Question: at which pressure does CoSi2 (fluorite) reach a Fermi velocity of 7.612 ×10⁵ m/s, to within 0.007 ×10⁵ m/s? The answer comes from PBEsol calculations run in Quantum ESPRESSO 7.5. The available runs cover 0, 1.5, 3 and 4.5 GPa, and nothing in between or beyond.

Starting at 0 GPa, we get 7.564 ×10⁵ m/s. At the end of the range, the first run gave a value that is too low. That leaves settings on one side only. Next is 3 GPa, which gives 7.656 ×10⁵ m/s. A straight line through the last two runs reaches the target at about 1.6 GPa. The nearest available setting is 1.5 GPa, which gives 7.610 ×10⁵ m/s. That result is within the tolerance, which ends the search.